At which biaxial strain in the plane normal to [001] does TiB2 (P6/mmm) have a volume per atom of 8.24 Å³, within 0.02 Å³? To be answered by PBEsol calculations in the unnamed code. Runs are available only at -3, -2.5, -2, -1.5, -1, -0.5, 0, +0.5, +1, +1.5, +2, +2.5 and +3 %.

At -3 %: 7.99 Å³. The result is too low, and stretching a crystal usually gives it more volume. That points to -2.5 %, which was run next and gives 8.05 Å³. A line through the last two results gives about -0.92 %. Nearest setting is -1 %, result 8.24 Å³. The result is close enough to 8.24 Å³. Search ends.

All runs described above, in the order they were made:

| strain (%) | volume per atom (Å³) |
|---|---|
| -3 | 7.99 |
| -2.5 | 8.05 |
| -1 | 8.24 |